Among 11 gallium-doped crystals, which one has a maximum gap near the Fermi level of 4.3 eV to within 0.1 eV? I find out by calculating candidates one by one with PBE, in Quantum ESPRESSO. From earlier calculations, the candidates have the changes in volume per atom shown here.

| candidate | crystal structure | defect | change in volume (%) |
|---|---|---|---|
| HfTiGe2O8 | I-4m2 | Ga-doped, cell of 24 atoms | 0.997 |
| Mg3Zn2O5 | C2/m | Ga-doped, cell of 30 atoms | 1.699 |
| ZrHfSi2O8 | I-4 | Ga-doped, cell of 24 atoms | 2.799 |
| ZnCd3Te3Se | R3m | Ga-doped, cell of 32 atoms | -0.023 |
| In2CdO4 | spinel | Ga-doped, cell of 28 atoms | -1.575 |
| CdPtF6 | R-3 | Ga-doped, cell of 32 atoms | -2.132 |
| SiSnC2 | I-42d | Ga-doped, cell of 32 atoms | -1.362 |
| MgZnF4 | Cmmm | Ga-doped, −2% biaxial strain in the (001) plane, cell of 24 atoms | 1.460 |
| Si2GeC3 | P3m1 | Ga-doped, cell of 24 atoms | 1.236 |
| SiC | P6_3mc | Ga-doped, cell of 32 atoms | 1.258 |
| In2O3 | R-3c | Ga-doped, cell of 30 atoms | -2.148 |

For gallium-doped crystals, earlier results show that a larger maximum gap near the Fermi level mostly comes with a larger change in volume per atom. This guides my choice among the candidates.

Beginning with Ga-doped SiSnC2, I get 1.4 eV. That is too low, so I turn to a crystal with a larger change in volume per atom: Ga-doped ZrHfSi2O8, whose change in volume per atom is 2.799 %. It gives 4.3 eV. So this is the crystal the search was meant to find.